Search for the biaxial strain in the (110) plane that gives GeSn (zinc blende) a target volume per atom

The biaxial strain in the (110) plane is to be found at which GeSn (zinc blende) has a volume per atom of 27.87 Å³, within 0.03 Å³. Calculations are done with GFN1-xTB in tblite 0.8.0. Runs are restricted to the settings -2.25, -1.5, -0.75 and 0 %.

First, 0 % is tried, giving 28.28 Å³. The value so far is too high. Since stretching a crystal usually gives it more volume, -0.75 % was run next. It gave 28.09 Å³. A straight line through the two latest results meets the target at about -1.62 %. The setting -1.5 % is taken as nearest and gives 27.89 Å³. This is close enough to the target. The search was completed in three runs.